Finding the biaxial strain in the (0001) plane that gives W4Se5S3 (P3m1) the wanted effective hole mass

Which biaxial strain in the (0001) plane gives W4Se5S3 (P3m1) an effective hole mass of 0.770 mₑ, within 0.020 mₑ? Calculations with GFN1-xTB in tblite 0.8.0 settle this. The workflow accepts only -2, -1, 0, +1 and +2 % as settings, so the answer has to come from this list.

At -1 %, the first calculation yields 0.855 mₑ. Since the value is too high and one point gives no direction, we add a run at +1 %, which yields 0.719 mₑ. From the last two runs, a linear estimate gives about +0.2 %. The nearest setting we can use is 0 %, and it gives 0.772 mₑ. That is close enough to the target of 0.770 mₑ, and the search ends.